For Te (P3_221), the biaxial strain in the (0001) plane is sought at which the density equals 6.25 g/cm³ to within 0.01 g/cm³. Each run uses rev-vdW-DF2 in VASP. The available settings are limited to -1.6, -0.8, 0, +0.8 and +1.6 %.

The first run, at 0 %, gives 6.33 g/cm³. The value so far is too high. Since stretching a crystal usually lowers its density, the next setting is +0.8 %, which gives 6.27 g/cm³. The value moved toward the target without reaching it. A run further on, at +1.6 %, gives 6.21 g/cm³. No setting meets the target. The target lies between the results for the neighbouring settings +0.8 % and +1.6 %, but neither is within the tolerance. The closest is +0.8 %, with 6.27 g/cm³. Linear interpolation between the two results reaches 6.25 g/cm³ at about +1.07 %.

The table below lists all runs described above, in the order in which they were performed.

```
strain (%)  density (g/cm³)
0                      6.33
0.8                    6.27
1.6                    6.21
```